# Matching a target density among crystals of space group P31m that contain antimony

Which of 10 crystals of space group P31m that contain antimony has a density of 5.40 g/cm³, within 0.06 g/cm³? The density is calculated with PBEsol in the unnamed plane-wave code, one candidate at a time. The table below gives the known mean atomic mass of each candidate.

| candidate | mean atomic mass (u) |
|---|---|
| Al6Sb3As2P | 59 |
| Al2Ga3InSb6 | 92 |
| Al3In3Sb2As3P | 77 |
| B6Sb5P | 59 |
| Al3In3SbAs3P2 | 69 |
| Al3GaIn5Sb3As6 | 86 |
| B6SbP5 | 28 |
| AlGa3In2Sb6 | 100 |
| In6Sb2AsP3 | 92 |
| Al3Ga5InSb3As6 | 76 |

For crystals of space group P31m that contain antimony, earlier data suggest the mean atomic mass and the density mostly rise together: a higher mean atomic mass usually means a higher density. This steers the search. First up is B6SbP5, which gives 3.80 g/cm³. The result is below the target. Moving to a higher mean atomic mass, we try Al3Ga5InSb3As6 (76 u), which gives 4.97 g/cm³. That is too low, so a crystal with a higher mean atomic mass is next: Al2Ga3InSb6, whose mean atomic mass is 92 u. It gives 5.17 g/cm³. Too low, so the next pick has a higher mean atomic mass. That is AlGa3In2Sb6, at 100 u, and it comes out at 5.41 g/cm³. This crystal meets the target, so the search is done.